# Picking one of the crystals of space group Pmmm by its effective hole mass

Take 9 crystals of space group Pmmm. We look for an effective hole mass of 2.34 mₑ, with a tolerance of 0.08 mₑ. We calculate one crystal after another with r2SCAN in the unnamed code.

The table below lists the band gap for each candidate. These values come from earlier calculations.

<table>
<tr><th>candidate</th><th>band gap (eV)</th></tr>
<tr><td>ZrHfTi2O8</td><td>2.27</td></tr>
<tr><td>Ti2GeSnO8</td><td>1.89</td></tr>
<tr><td>Zr3GeO8</td><td>1.60</td></tr>
<tr><td>Cs2Pb2I3Br3</td><td>1.64</td></tr>
<tr><td>Ca3SnSe4</td><td>1.37</td></tr>
<tr><td>Sc2AlInN4</td><td>1.28</td></tr>
<tr><td>Ca3GeSe4</td><td>1.56</td></tr>
<tr><td>ZrHfSiGeO8</td><td>2.21</td></tr>
<tr><td>Sn2Pb2N3F3</td><td>0.36</td></tr>
</table>

We can lean on earlier results for crystals of space group Pmmm. In those, the effective hole mass is mostly larger where the band gap is larger. So we pick candidates with that in mind.

We start with Ca3SnSe4. The result is 0.26 mₑ. The value is below the target. Next comes a crystal with a larger band gap: ZrHfTi2O8, at 2.27 eV. Its result is 2.29 mₑ. That is close enough to the target. This crystal is the one, and it took two runs to find.